I look among 8 crystals of space group P6_3/mmc for one with a mean nearest-neighbour distance of 2.739 Å, to within 0.040 Å. Each candidate is calculated in turn with LDA in VASP 6.6.1. The mean atomic mass is already known for every candidate:

\begin{tabular}{lr}
\hline
candidate & mean atomic mass (u) \\
\hline
K3Bi & 81.57 \\
Cr2AlC & 35.75 \\
ZrP & 61.10 \\
SnClF & 57.72 \\
CrN & 33.00 \\
InPd2 & 109.22 \\
SiS2 & 30.74 \\
Na3Sb & 47.68 \\
\hline
\end{tabular}

I go by a trend from earlier results for crystals of space group P6_3/mmc: the ones with a higher mean atomic mass mostly also have a larger mean nearest-neighbour distance.

1. The first crystal I calculate is K3Bi, with a mean nearest-neighbour distance of 3.490 Å.
2. Since the value is too high, I pick Cr2AlC, whose mean atomic mass is lower at 35.75 u. Result: 2.102 Å.
3. The linear estimate from the last two results is a mean atomic mass of roughly 56.78 u. The closest remaining candidate is SnClF, at 57.72 u. Result: 2.404 Å.
4. Too low, so next a crystal with a higher mean atomic mass: ZrP, at 61.10 u. It gives 2.584 Å.

Stopping the search. The rule I followed, together with the results so far, points to a mean atomic mass between 61.10 u and 81.57 u for the crystal I am after. I have no untried candidate in that window. Of everything I computed, ZrP came closest, at 2.584 Å.